## Minimum direct gap of MgO (Pm-3n) as a function of biaxial strain in the (001) plane

The biaxial strain in the (001) plane is sought at which MgO (Pm-3n) has a minimum direct gap of 5.056 eV, with a tolerance of 0.005 eV. Calculations with PBE0 in VASP decide the question. Structures: relaxed with PBE prior to these calculations. Calculations are available only at the following settings: -3, -2, -1 and 0 %.

The first run, at 0 %, gives 5.162 eV. An extreme setting was used first and gave a value above the target. The search is thus confined to the settings on the opposite side, of which -1 % is taken next. It yields 5.137 eV.

The previous step did not go far enough, so the setting is moved on in the same direction, to -2 %. This gives 5.101 eV. A straight line through the last two runs reaches the target at about -3.3 %. The nearest available setting is -3 %, which gives 5.055 eV. With this result the target of 5.056 eV is reached within the tolerance, and the search stops.

The following table lists each run described above, in the order performed.

\begin{tabular}{lr}
\hline
strain (\%) & minimum direct gap (eV) \\
\hline
0 & 5.162 \\
-1 & 5.137 \\
-2 & 5.101 \\
-3 & 5.055 \\
\hline
\end{tabular}